To find the thickness of a film with (11-20) faces at which the surface energy of HfB2 (P6/mmm) is 3.76 J/m², within 0.01 J/m², I ran a series of calculations with r2SCAN in GPAW. Bear in mind that the calculations can be set up at 4.7, 6.3, 7.8 and 9.4 Å and at no other settings.

I started at 6.3 Å and got 3.68 J/m². It was too low, and without a second point I had no idea which way to go, so I ran 4.7 Å as well, giving 3.58 J/m².

The change went the wrong way, so I turned around and ran 9.4 Å. That gave 3.76 J/m². Since this lies within the tolerance, the search was complete after three runs.